### Selecting from crystals that contain mercury by isotopically pure lattice thermal conductivity at 300 K

PBEsol calculations in VASP 6.6.1, one candidate at a time, are used to find which of 14 crystals that contain mercury reaches an isotopically pure lattice thermal conductivity at 300 K of 5.9 W/(m K) within 0.1 W/(m K).

Previously calculated transverse speeds of sound of the candidates are given below.

```
candidate           transverse speed of sound (km/s)
CaHgF4 (P4/nmm)                                 2.06
ZnCdHgTe3 (Imm2)                                1.58
Cd2HgS3 (Imm2)                                  1.71
Cs2HgO2 (I4/mmm)                                1.27
TlAgHg2Te4 (I-42m)                              1.34
ZnHgS2 (P6_3mc)                                 1.90
ZnHg3S4 (P-43m)                                 1.66
Cd3HgS4 (P-4m2)                                 1.76
Mg3HgS4 (P-4m2)                                 2.20
Hg3TeS2 (I-4m2)                                 1.31
Rb2HgO2 (I4/mmm)                                1.49
CdHgS2 (P-4m2)                                  1.63
Cd2HgTe3 (P3m1)                                 1.44
Zn3HgS4 (P-43m)                                 2.28
```

Earlier results for crystals that contain mercury show that a higher transverse speed of sound mostly goes with a higher isotopically pure lattice thermal conductivity at 300 K, which guides the choice.

The calculation begins with ZnHgS2 and yields 2.2 W/(m K).

This is too low, so a crystal with a higher transverse speed of sound follows: Zn3HgS4 (2.28 km/s), giving 5.8 W/(m K).

The target is reached by Zn3HgS4, at 5.8 W/(m K).